# Solving for the biaxial strain in the (001) plane at which VC (rock salt) reaches a target Fermi velocity

The biaxial strain in the (001) plane is varied for VC (rock salt). The aim is a Fermi velocity of 4.891 ×10⁵ m/s, with a tolerance of 0.020 ×10⁵ m/s. GPAW 26.7.0 computes each run with LDA. The search is limited to the settings -2, -1, 0, +1 and +2 %.

A run at -1 % comes first. It returns 4.963 ×10⁵ m/s. Too high. A single run cannot show the direction. The next run is at 0 %. It yields 4.881 ×10⁵ m/s. The result is close enough to 4.891 ×10⁵ m/s. No further run is needed.